Calculations with LDA, performed in VASP, are used to find the pressure at which In2Se3 (P6_1) has a mean nearest-neighbour distance of 2.5666 Å, allowing a deviation of 0.0007 Å. Calculations are available only at the settings 0, 0.5, 1, 1.5 and 2 GPa.

Starting at 1.5 GPa, the calculation produces 2.5597 Å.

It is established that pressure usually brings the atoms closer together. Since the value so far is too low, the search moved to 1 GPa, where the calculation gave 2.5629 Å.

A straight line through the last two runs reaches the target at about 0.42 GPa. The nearest available setting is 0.5 GPa, which gives 2.5664 Å.

This is close enough to the target of 2.5666 Å, and the search stops.